Which biaxial strain in the (001) plane brings the volume per atom of BAs (zinc blende) to its target value

The question for this part of the work was at what biaxial strain in the (001) plane the volume per atom of BAs (zinc blende) comes to 14.260 Å³, within 0.050 Å³. We answered it with PET-OMat-S calculations in UPET 0.3.1. Our runs are restricted to -1.5, 0, +1.5 and +3 %, which means any answer must come from among these points.

We began at 0 % and obtained 13.982 Å³.

The value obtained so far was too low, and since stretching a crystal usually gives it more volume, the search moved to +1.5 %, which gave 14.288 Å³. This lies within the tolerance, so the search ended here after two runs.